Which of 15 crystals of three elements has a heat capacity at 300 K of 16.2 J/(K·mol of atoms), within 0.6 J/(K·mol of atoms)? We calculate the heat capacity at 300 K one candidate at a time with PET-OMAD-S in UPET 0.3.1. Below, each candidate is given with its volume per atom from prior calculations.

| candidate | volume per atom (Å³) |
|---|---|
| ScTi3Ru4 (Im-3m) | 14.46 |
| AgSbTe2 (R-3m) | 26.98 |
| NiIrRu2 (P-6m2) | 12.92 |
| LuTiH4 (P4/mmm) | 8.40 |
| Ti3NbH8 (Pm-3m) | 7.16 |
| Ga3SbAs2 (I-4m2) | 24.57 |
| LiIn2Pt (Heusler) | 17.27 |
| GaIn2P3 (P3m1) | 23.64 |
| LiScAl6 (Fm-3m) | 16.57 |
| Zn2TeS (P3m1) | 23.48 |
| NaAlGe (half-Heusler) | 20.94 |
| Sc2GaN3 (P-3m1) | 10.56 |
| NaBiSe2 (R-3m) | 26.40 |
| B3Sb2As (Imm2) | 16.32 |
| Ga3BN4 (P-43m) | 9.77 |

Prior data on crystals of three elements link a larger volume per atom with a higher heat capacity at 300 K in most cases. This relation directs the search.

We start with ScTi3Ru4, which gives 23.1 J/(K·mol of atoms).

Too high: the next candidate needs a smaller volume per atom. LuTiH4, at 8.40 Å³, yields 10.0 J/(K·mol of atoms).

A linear estimate from the last two results places the target near a volume per atom of 11.27 Å³. The closest remaining candidate, Sc2GaN3 at 10.56 Å³, yields 19.6 J/(K·mol of atoms).

From a straight line through the latest two points, the target corresponds to a volume per atom of about 9.79 Å³. We calculate Ga3BN4 (9.77 Å³), the closest match, and obtain 16.2 J/(K·mol of atoms).

The search concludes with this crystal, which matches the target.